## Finding the biaxial strain in the (0001) plane that gives Tl3Br2Cl (P-6m2) a chosen minimum direct gap

We want to find the biaxial strain in the (0001) plane at which Tl3Br2Cl (P-6m2) has a minimum direct gap of 2.027 eV, with a tolerance of 0.005 eV. To do this, we run WC calculations in FLEUR MaX-R8.1 at several settings. Before these calculations, the structures had been relaxed with another method, PBE. Runs were not possible at arbitrary settings. We could use -2.4, -1.2, 0, +1.2 and +2.4 % and no others.

The first run, at 0 %, gives 2.013 eV. The value is below the target. With only one point we cannot yet say in which direction to move, so we try -1.2 % next and get 2.037 eV. The target of 2.027 eV falls between the results of the neighbouring settings -1.2 % and 0 %. Because neither result is within the tolerance and there is nothing in between to try, the search ends here. The closest result, 2.037 eV, comes from -1.2 %. A straight-line estimate between the two gives about -0.7 %.